Finding the crystal among crystals of space group R32 with the wanted Young's modulus

The aim here is to find, among 14 crystals of space group R32, one with a Young's modulus of 247 GPa to within 7 GPa. Each candidate gets its own MACE-MPA-0+D3(BJ) calculation in MACE 0.3.16, one after the other.

For each candidate, the volume per atom is known from calculations done before. The values are:

```
candidate  volume per atom (Å³)
LuGaO3                   11.612
SiO2                     16.097
YAlO3                    11.509
YInO3                    13.953
YSc3B4O12                10.886
GeSnO3                   12.571
YGaO3                    12.253
SrTi2B2O7                15.809
AlInS3                   19.398
GaBiO3                   13.059
ScAl5N6                  10.219
AlInO3                   10.650
CdSnO3                   13.100
LuScO3                   12.538
```

We lean on earlier results for crystals of space group R32, in which a larger volume per atom mostly goes together with a lower Young's modulus.

1. The search opens with YSc3B4O12. Its Young's modulus is 111 GPa.
2. Too low. Going to a smaller volume per atom, we tried ScAl5N6 (10.219 Å³) and got 275 GPa.
3. A linear estimate from the last two results points to a volume per atom near 10.333 Å³. The nearest remaining candidate is AlInO3 (10.650 Å³), which gives 233 GPa.

The search ends here without a match. Going by the results so far and the rule that guided the search, the crystal we want should have a volume per atom between 10.219 Å³ and 10.650 Å³, but none of the untried candidates falls in that range. The closest result came from AlInO3, at 233 GPa.